Finding a target ionisation energy among films that contain sulfur

We calculate the ionisation energy of 9 films that contain sulfur one by one with PBEsol in VASP until one lands within 0.1 eV of 7.2 eV.

Earlier calculations supply the mean nearest-neighbour distance for every candidate. The table collects these values.

| candidate | crystal structure | film | mean nearest-neighbour distance (Å) |
|---|---|---|---|
| Ti2SO3(001) | – | 9 Å, S at the surface | 1.8975 |
| Mg2Zn3S5(11-20) | R3m | 3.9 Å | 2.2780 |
| CdHgTeS(11-20) | R3m | 6.6 Å | 2.5643 |
| Mg3TeSeS(100) | Imm2 | 8.5 Å | 2.5064 |
| Pb5Te2Se2S(11-20) | R3m | 6.6 Å | 2.7990 |
| Na3PTeS3(001) | – | 14 Å, Te at the surface | 2.3958 |
| RbGdS2(11-20) | R-3m | 6.1 Å | 2.8099 |
| ZnS(110) | zinc blende | 15.2 Å | 2.2904 |
| CuAsS(100) | Pnma | 11.3 Å | 2.2388 |

For films that contain sulfur, earlier results link a larger mean nearest-neighbour distance to a lower ionisation energy in most cases, and the search follows this trend.

The search begins with ZnS(110). Its ionisation energy comes out at 6.0 eV.

Below target. Next comes Ti2SO3(001), with a smaller mean nearest-neighbour distance (1.8975 Å), and the result is 7.2 eV.

That value meets the target, which identifies this crystal and ends the search.